**Finding a wanted volume per atom among crystals of two elements**

This section looks for a volume per atom of 28.14 Å³ among 10 crystals of two elements, with a tolerance of 0.60 Å³. Calculations use rVV10 in the unnamed plane-wave code and are done one by one.

The candidates and their known mean atomic mass are listed here.

```
candidate         mean atomic mass (u)
MnCl2 (P4/mmm)                    41.9
MgSe (rock salt)                  51.6
ScC (rock salt)                   28.5
PdS2 (Pa-3)                       56.8
AuO2 (Fd-3m)                      76.3
PdSe2 (P2_1/c)                    88.1
PbS2 (R-3m)                       90.4
BN (P6_3/mmc)                     12.4
Bi8S9 (R-3m)                     115.3
Ta5Te2 (I4/mmm)                  165.7
```

Earlier data on crystals of two elements show a trend. A higher mean atomic mass mostly comes with a larger volume per atom.

The search begins with PbS2. The calculated volume per atom is 24.39 Å³.

The result falls short of the target. We move to Bi8S9, with a higher mean atomic mass of 115.3 u, and get 27.88 Å³.

This is the crystal sought. The search ends after two runs.